At which biaxial strain in the (0001) plane does the in-plane stress of ZrSi (NiAs type) reach −1.656 GPa, within 0.200 GPa? Calculations with PET-OMat-S in UPET answer this. Only a discrete set of settings can be examined here, namely -1.6, -0.8, +0.8 and +1.6 %.

Starting at −1.6 %, we find −2.181 GPa.

The value so far is too low. Since more stretching needs more tensile stress, the next setting lies on the side that corrects this, and it is −0.8 %. It gives −1.165 GPa. Between the results for −1.6 % and −0.8 %, which are neighbours among the available settings, lies the target of −1.656 GPa. Neither result falls within the tolerance, so no setting satisfies the search. The nearer is −0.8 %, giving −1.165 GPa, and a straight line between the two results would reach the target at about −1.19 %.